Finding the biaxial strain in the (110) plane that gives KMgP (P4/nmm) the right mean nearest-neighbour distance

The aim here is to find the biaxial strain in the (110) plane at which the mean nearest-neighbour distance of KMgP (P4/nmm) reaches 2.7934 Å, within 0.0050 Å. Calculations with PET-OMat-S+D3(BJ) in UPET provide the answer. Runs are available at -4.5, -3, -1.5 and 0 % and at no other settings.

The first run, at -1.5 %, gives 2.8223 Å. It is known that stretching a crystal usually moves its atoms apart. Since the value found so far is too high, the search shifts accordingly to -3 %, where the result is 2.7915 Å. With that, the target of 2.7934 Å is met within the tolerance, and two runs turned out to be enough. An interpolation between the runs puts the point of exactly 2.7934 Å at roughly -2.91 %.